## Finding a target elastic constant C11 among crystals that contain zirconium

Which of 9 crystals that contain zirconium has an elastic constant C11 of 408.67 GPa, within 10.00 GPa? The elastic constant C11 is calculated for one candidate at a time with PET-OMAD-S in UPET 0.3.1.

Earlier calculations provide these values of the formation energy:

| candidate | formation energy (eV/atom) |
|---|---|
| ZrTiC2 (P4/mmm) | -0.83 |
| ZrCu2Bi2 (P-3m1) | -0.11 |
| ZrSi2SnC2 (P3m1) | 0.27 |
| ZrTiN2 (R-3m) | -1.92 |
| ZrHf2MoN4 (P3m1) | -1.28 |
| Zr4Al2CN (P-3m1) | -0.97 |
| ZrTiC2 (P-6m2) | -0.77 |
| CaZrBi2 (R-3m) | -0.60 |
| ZrTaCN (P4/mmm) | -1.27 |

The choice is guided by earlier results for crystals that contain zirconium. In these, a higher formation energy mostly comes with a lower elastic constant C11.

1. The first candidate is CaZrBi2. Its elastic constant C11 comes out at 85.55 GPa.
2. The value falls short. Moving to a lower formation energy, the next candidate is ZrTiN2 (-1.92 eV/atom). It gives 411.94 GPa.

The search ends with this crystal, after two runs. Its result is within the tolerance.